AlN (wurtzite): determination of the biaxial strain in the (0001) plane required for a specified mean nearest-neighbour distance

This memo sets out a search for the biaxial strain in the (0001) plane giving AlN (wurtzite) a mean nearest-neighbour distance of 1.889 Å within 0.002 Å, using MACE-MPA-0 calculations in MACE 0.3.16. Runs are limited to -2, -1, 0, +1 and +2 %, and no intermediate settings are available.

A first calculation at +1 % yields 1.916 Å. The result stands too high, and stretching a crystal usually moves its atoms apart. On that basis −1 % is chosen next and gives 1.893 Å. The last step went the right way but not far enough, so the next run was at −2 %. It gives 1.882 Å. No setting meets the tolerance. The target of 1.889 Å lies between the results for −2 % and −1 %, which are neighbouring settings, but neither is close enough. The nearer is −1 %, at 1.893 Å. A straight line between the two results reaches the target at about −1.4 %.